We screen 12 crystals that contain oxygen for a minimum direct gap of 2.1 eV, within 0.2 eV, calculating one candidate after another with PBEsol+D3(BJ) in GPAW 26.7.0.

The table lists the formation energy of the candidates, taken from earlier calculations.

```
candidate,structure,formation energy (eV/atom)
SiO2,Fd-3m,-2.74
GeO2,Fd-3m,-1.45
AlInCu2O4,P2/m,-1.55
MgSnO2,I4mm,-1.92
KBa2BrO6,Fm-3m,-1.55
AlHO2,Pnnm,-2.40
Ba2NaBrO6,Fm-3m,-1.60
AlHO2,Pnma,-2.42
CdSnO2,I4mm,-1.24
CO2,Fd-3m,-0.40
SnO2,Fd-3m,-1.21
AlHO2,Pmmn,-2.34
```

The choice is guided by earlier results for crystals that contain oxygen: where the formation energy is higher, the minimum direct gap is mostly smaller.

The first candidate is SnO2, with a minimum direct gap of 1.7 eV.

Too low, so we move to a lower formation energy: CdSnO2, with -1.24 eV/atom, gives 0.9 eV.

The rule of thumb fails for CdSnO2, whose result moved away from the target. So the formation energy alone does not determine the outcome. The search continues. To raise the result, Ba2NaBrO6 is chosen for its lower formation energy of -1.60 eV/atom. It gives 0.8 eV.

With Ba2NaBrO6, the result moved away from the target despite its formation energy. The formation energy is thus only a partial guide, and the search proceeds. To raise the result, MgSnO2 is chosen for its lower formation energy of -1.92 eV/atom. It gives 2.0 eV.

With the target of 2.1 eV met within tolerance, this crystal ends the search. In total, four runs were made.